## Selecting from crystals of three elements by formation energy

Among 12 crystals of three elements, we look for a formation energy of -2.3805 eV/atom within 0.0900 eV/atom, computing each candidate with PBEsol in VASP. The mean atomic mass is already known for every candidate. The table lists it:

```
candidate  structure  mean atomic mass (u)
Li3Mg3Ag2       Amm2                 38.68
ScVB2         P2_1/m                 29.38
K2SiO3        Cmc2_1                 25.71
ErYCu2       Heusler                 95.81
TaVW2         P4/mmm                149.89
BaCaH4        Pmn2_1                 30.24
ZrTiO4         I-4m2                 33.85
KAuCl4        P2_1/c                 62.98
ScCoO3          R-3c                 30.38
AlGa3Se6          R3                 71.00
TaNbN2          Amm2                 75.47
Co3Cu2Pd        P3m1                 68.39
```

Earlier results indicate that, among crystals of three elements, the formation energy is mostly higher when the mean atomic mass is higher. We let this guide the search.

Candidate one is TaNbN2, which yields -1.3705 eV/atom. To lower the result, we pick Li3Mg3Ag2, whose mean atomic mass is lower at 38.68 u. The calculation gives -0.1502 eV/atom. With Li3Mg3Ag2 we move away from the target despite its mean atomic mass. We keep searching. Since the result is too high, we go to a lower mean atomic mass: K2SiO3, at 25.71 u, gives -2.3924 eV/atom. This crystal matches the target of -2.3805 eV/atom, and the search stops after three runs.